Finding the strain along [100] under uniaxial stress at which GeSn (Pmma) reaches a target volume per atom

The aim of this part is to find the strain along [100] under uniaxial stress at which the volume per atom of GeSn (Pmma) reaches 28.357 Å³, to within 0.005 Å³, using GFN1-xTB calculations in tblite. Only the settings -1.6, -0.8, 0, +0.8 and +1.6 % were available for the runs.

Starting at +0.8 %, the calculation returns 28.341 Å³.

Physics gives a clear hint here: stretching a crystal usually gives it more volume. With the value too low, the next setting to try was +1.6 %, and it produced 28.367 Å³.

Neither +0.8 % nor +1.6 % meets the tolerance, although the target of 28.357 Å³ lies between their results and the two settings are neighbours. The closest result is 28.367 Å³, from +1.6 %. Drawing a straight line between both results gives about +1.29 % for the target.